Which of the crystals that contain sulfur meets a target band gap?

From a pool of 11 crystals that contain sulfur, one candidate at a time is calculated with PBEsol in GPAW, with the goal of finding a band gap of 1.020 eV to within 0.080 eV. The volume per atom of each candidate, known from earlier calculations, is listed below.

| candidate | structure | volume per atom (Å³) |
|---|---|---|
| NaInS2 | I-42d | 26.051 |
| Mg2Sn2SeS3 | Cm | 21.467 |
| RuSnS4 | Cmmm | 19.916 |
| CdS2 | Pa-3 | 20.607 |
| MgPb2SeS2 | P-3m1 | 23.721 |
| Ti3P2S3 | P-62m | 16.240 |
| LaLuNb2S8 | I-4 | 22.587 |
| NaLi3S6 | Cm | 18.988 |
| AlInS2 | Pmn2_1 | 21.524 |
| Ta2SiS | Amm2 | 16.230 |
| K4Au6S5 | P31m | 27.502 |

Previous results for crystals that contain sulfur reveal a positive correlation: those with a larger volume per atom mostly exhibit a larger band gap. This informs the order of evaluation.

1. We begin with NaLi3S6, for which the band gap is 0.845 eV.
2. Since the result lies below the target, the next candidate should have a larger volume per atom. The choice is CdS2 (20.607 Å³), giving 1.068 eV.

Agreement with 1.020 eV is achieved within the tolerance, identifying this crystal as the one sought.